Our target is a volume per atom of 39.549 Å³ for BiI (C2/m), within 0.300 Å³. We vary the share of I replaced by Br and calculate each setting with PBE+D3(BJ) in the unnamed code. We treat the settings as a discrete list: 0, 25, 50, 75 and 100 %. A run at any value outside this list is not possible.

A first calculation at 50 % gives 37.394 Å³. The result is below the target. To find the direction, we run at 25 % as well, and obtain 38.538 Å³.

We fit a straight line to the last two runs and read off about 3 %. The run at 0 %, nearest to that, gives 39.433 Å³. This result meets the target within the tolerance, and the search ends.